Aim: find the share of In replaced by Ga at which InAs (zinc blende) has a mean nearest-neighbour distance of 2.52 Å, within 0.01 Å. Method: PBE, run in ABINIT. Runs are possible only at 0, 25, 50, 75 and 100 %.

The first run, at 100 %, gives 2.49 Å. Since the first run sat at the edge of the available settings and its value was too low, the remaining settings all lie on one side. Of these, 75 % is tried next and gives 2.52 Å. That meets the target of 2.52 Å within the tolerance, so no further runs are needed.